This page follows a search among 9 films that contain molybdenum for a density of states near the Fermi level of 0.71 states/eV per atom, within 0.02 states/eV per atom. Each candidate gets its own PBEsol calculation in Quantum ESPRESSO.

For each candidate, we already know the mean nearest-neighbour distance from previous calculations. The table collects these values.

| candidate | crystal structure | film | mean nearest-neighbour distance (Å) |
|---|---|---|---|
| W4Mo(100) | – | 13 Å, W at the surface | 2.62 |
| TaNbW2Mo2(010) | Amm2 | 6.8 Å | 2.71 |
| Ag2Mo3(001) | – | 8 Å, Ag at the surface | 2.74 |
| NbMoAs2(10-10) | P-3m1 | 11.5 Å | 2.51 |
| WMo4(010) | Fmmm | 8.9 Å | 2.65 |
| VMoN2(10-10) | P-3m1 | 4.8 Å | 2.01 |
| NiMo3(111) | Cu3Au type | 6.6 Å | 2.64 |
| MoP2(010) | Cmc2_1 | 11.1 Å | 2.26 |
| ZrMoP2(11-20) | P-6m2 | 8.2 Å | 2.44 |

Among films that contain molybdenum, a larger mean nearest-neighbour distance mostly goes with a higher density of states near the Fermi level, according to earlier results. This guides which candidate we try.

The first candidate is VMoN2(10-10), and its density of states near the Fermi level comes out as 0.53 states/eV per atom. Too low, so we pick MoP2(010), with a larger mean nearest-neighbour distance of 2.26 Å, and get 0.26 states/eV per atom. Contrary to the rule of thumb, the value for MoP2(010) lies further off, so the mean nearest-neighbour distance is not the whole story. Since the value is too low, we try W4Mo(100), which has a larger mean nearest-neighbour distance (2.62 Å). It gives 0.72 states/eV per atom. This is the crystal we look for, and no further candidates are needed.